Among 13 crystals of three elements, I am looking for one with a transverse speed of sound of 4.120 km/s, within 0.090 km/s. I calculate the transverse speed of sound one candidate at a time with PET-OMat-S in UPET.

Before choosing, I collected the mean nearest-neighbour distance of each candidate from earlier calculations, as shown in the following table.

```
candidate	mean nearest-neighbour distance (Å)
MnFeB (Ima2)	2.126
In4Au3Sn2 (P-3m1)	2.899
TaNb3P4 (Pmm2)	2.548
Nb5CN4 (R-3m)	2.213
VCo4Mo (C2/m)	2.507
MgTaPt2 (P4/mmm)	2.808
Nb2Ru3N5 (R-3m)	2.134
HfVW (Imma)	2.781
Re2SiGe (P2_1)	2.440
LaInGe (P-6m2)	2.926
Ti3NbSi4 (Pmm2)	2.658
W3Si4Ge2 (Cm)	2.625
NiCu2Ag (Pmm2)	2.564
```

To choose the next candidate, I relied on earlier results for crystals of three elements: in these, a larger mean nearest-neighbour distance mostly comes with a lower transverse speed of sound.

First I calculated Ti3NbSi4, and the transverse speed of sound is 3.759 km/s. The value is below the target. I therefore chose TaNb3P4, with its smaller mean nearest-neighbour distance of 2.548 Å, and got 4.010 km/s. A straight line through the last two results puts the target at a mean nearest-neighbour distance of about 2.500 Å. Of the remaining candidates, VCo4Mo comes nearest (2.507 Å), and it gives 3.156 km/s. Against the rule of thumb, VCo4Mo took the result further from the target. The mean nearest-neighbour distance is clearly not the only factor, and the search goes on. Since the result is too low, I moved to Nb5CN4, whose mean nearest-neighbour distance is smaller at 2.213 Å. The result is 3.613 km/s. The value is too low. So the next pick is MnFeB, whose mean nearest-neighbour distance is smaller, at 2.126 Å. It gives 4.164 km/s. This is the crystal I was looking for, so the search ends after five runs.